Screening crystals that contain zirconium by mean nearest-neighbour distance

This search goes through 15 crystals that contain zirconium one at a time, calculating the mean nearest-neighbour distance with optB88-vdW in SIESTA, until one reaches 2.9213 Å within 0.0300 Å. Each candidate's mean atomic mass, already known, is given below.

| candidate | mean atomic mass (u) |
|---|---|
| Zr3HfAlN3 (P-6m2) | 65 |
| Zr2TeS3 (P3m1) | 68 |
| Zr3N2O3 (Cmcm) | 44 |
| Rb2Zr2O5 (P4/mmm) | 48 |
| ZrHfO4 (P-4m2) | 56 |
| SrZrO3 (cubic perovskite) | 45 |
| ZrHfTi2O8 (P-1) | 41 |
| ZrPd (CsCl type) | 99 |
| Ba2ZrTiO6 (P4/mmm) | 51 |
| Zr2Hf2AsC3 (R-3m) | 81 |
| ZrSnCl6 (P-31m) | 53 |
| ZrCd2 (P6_3/mmc) | 105 |
| ZrZn2 (cubic Laves) | 74 |
| ZrHgCO (P3m1) | 80 |
| Ba2ZrTiO6 (Fm-3m) | 51 |

Going by earlier results for crystals that contain zirconium, candidates with a higher mean atomic mass should mostly have a larger mean nearest-neighbour distance, so the choice is made on that basis. Starting with ZrZn2, we obtain 2.7395 Å. That is too low, so next is a crystal with a higher mean atomic mass: Zr2Hf2AsC3, at 81 u. It gives 2.3605 Å. Zr2Hf2AsC3 does not follow the rule of thumb: its result lies further from the target, so the mean atomic mass alone is not enough. We continued. Since the value falls short, we chose ZrCd2, with a higher mean atomic mass of 105 u, and obtained 2.9251 Å. So this is the one, and the search is complete after three runs.